In this example we wanted to know at which biaxial strain in the (10-10) plane the electronic permittivity of AlN (wurtzite) reached 4.59, within 0.01. We answered this with PBEsol calculations in VASP 6.6.1. We could only run calculations at -1.6, -0.8, 0, +0.8 and +1.6 %, so we limited the search to these settings.

We started at -1.6 % and got 4.53.

We had started at one end of the range, and the result there was already too low. Because no setting lay further out on that side, the search could only continue in the other direction. The next run used 0 % and returned 4.56.

From the last two points, a straight line gave about +1.60 % for the target. The nearest available setting was +1.6 %. It gave 4.62.

We drew a straight line through the last two results. It crossed the target at about +0.80 %, so we ran the nearest available setting, +0.8 %, and got 4.59.

That was close enough, and the search ended here.

For reference, every run from the steps above is collected here in the order it was carried out.

```
strain (%)  electronic relative permittivity
-1.6                                    4.53
0                                       4.56
1.6                                     4.62
0.8                                     4.59
```